# A target density among crystals of space group Pmc2_1

Among 13 crystals of space group Pmc2_1, I searched for one whose density is 4.93 g/cm³ to within 0.30 g/cm³. Each candidate was calculated separately with r2SCAN in VASP.

The candidates and their known mean atomic mass are as follows.

| candidate | mean atomic mass (u) |
|---|---|
| TaSbO5 | 55 |
| TiSiO4 | 23 |
| HfPtSi2 | 107 |
| TaWSi2 | 105 |
| AlBN2 | 16 |
| VIrSi2 | 75 |
| CoNiSiGe | 55 |
| ZrHfMo2Si2 | 86 |
| CoPtSiGe | 89 |
| CdHgS2 | 94 |
| Pt2SiGe | 123 |
| GaAlN2 | 31 |
| TiVGa5 | 64 |

Earlier results for crystals of space group Pmc2_1 link the two properties: a higher mean atomic mass mostly means a higher density. I pick the candidate accordingly. My first calculation was for CoPtSiGe. It gave 10.57 g/cm³. The result is above the target. Next came GaAlN2, with a lower mean atomic mass of 31 u, which gave 4.75 g/cm³. This crystal is the one I was looking for.